Candidates come from a set of 9 crystals that contain tin, and LDA calculations in SIESTA give the effective electron mass of each in turn until one reaches 0.214 mₑ, within 0.020 mₑ.

The table below collects the minimum direct gap of the candidates from earlier calculations.

| candidate | structure | minimum direct gap (eV) |
|---|---|---|
| Hf2SiSnO8 | I-4m2 | 3.443 |
| SnO2 | P6_222 | 1.775 |
| HfSnPb2O6 | P4/mmm | 2.399 |
| Ge3SnO8 | Immm | 0.897 |
| CdSnO3 | R-3 | 1.113 |
| SiGeSn2O8 | I-4 | 1.484 |
| SiGeSnO6 | P2 | 2.912 |
| SnSiO4 | Cmmm | 1.961 |
| SnSb2O6 | R3 | 1.790 |

The choice follows a trend in earlier results for crystals that contain tin: where the minimum direct gap is larger, the effective electron mass is mostly larger as well. For the first candidate, SnSb2O6, the calculation yields an effective electron mass of 1.457 mₑ. The result lies above the target. We move to a smaller minimum direct gap and take CdSnO3 (1.113 eV), which yields 0.162 mₑ. Since the value is too low, the next choice is SiGeSn2O8, with a larger minimum direct gap of 1.484 eV. The calculation returns 0.206 mₑ. The search therefore ends with this crystal as the one sought.